### Finding a crystal with a set density among crystals of space group Pmm2

Which of 14 crystals of space group Pmm2 has a density of 6.50 g/cm³, within 0.10 g/cm³? The density is calculated with PBE+D3(BJ) in GPAW 26.7.0, one candidate at a time. The candidates and their known mean atomic mass:

| candidate | mean atomic mass (u) |
|---|---|
| TiHgCl2O2 | 58.56 |
| TaW3Te4Se4 | 129.90 |
| LuGaAsP | 87.65 |
| TiSiS2 | 35.02 |
| ZnCdTeSe | 96.09 |
| Hf2WMoSe8 | 105.71 |
| ReMo3Se8 | 92.15 |
| TaWMo2Se8 | 99.04 |
| Mo2SeS3 | 61.18 |
| HfW2SnS8 | 76.78 |
| ReMo3S8 | 60.88 |
| WMo3Se2S6 | 68.50 |
| TiW2MoSe8 | 95.27 |
| GaInBiAs | 117.11 |

Guide for the choice: in earlier results for crystals of space group Pmm2, the density was mostly higher where the mean atomic mass was higher. The first candidate is Hf2WMoSe8, with a density of 8.11 g/cm³. The value exceeds the target, so the next candidate has a lower mean atomic mass. HfW2SnS8, at 76.78 u, gives 6.45 g/cm³. It meets the target 6.50 g/cm³, and the search ends with this crystal.